# Which of the crystals that contain indium meets a target effective electron mass

This search looks for an effective electron mass of 0.108 mₑ, within 0.010 mₑ, among 9 crystals that contain indium, calculating one candidate at a time with RPBE in SIESTA 5.4.2. All calculations use structures previously relaxed with PBE.

The band gap of every candidate is known from earlier calculations:

| candidate | structure | band gap (eV) |
|---|---|---|
| Sc5InN6 | C2/m | 0.568 |
| In5AsP4 | Imm2 | 0.468 |
| Al2In5N7 | R-3m | 0.652 |
| AlIn3O6 | R3 | 1.625 |
| GaIn3O6 | R3 | 1.195 |
| Al2Ga2InSb5 | Cm | 0.355 |
| Sc3InN4 | P-6m2 | 1.290 |
| InTlSe2 | I4/mcm | 0.869 |
| Al2In4As3P3 | P3m1 | 0.622 |

Among crystals that contain indium, earlier results link a larger band gap to a larger effective electron mass in most cases. The search uses this.

Candidate one is Al2In4As3P3, at 0.063 mₑ. Since the result lies below the target, InTlSe2 comes next, with a larger band gap of 0.869 eV. Its value is 0.404 mₑ. A straight line through the last two results puts the target at a band gap of about 0.655 eV. Of the remaining candidates, Al2In5N7 comes nearest, at 0.652 eV, and gives 0.132 mₑ. The search ends without a match. The results so far and the rule that guided the search indicate that the wanted crystal should have a band gap between 0.622 eV and 0.652 eV, but no untried candidate falls in that range. The closest result was that of Al2In5N7, at 0.132 mₑ.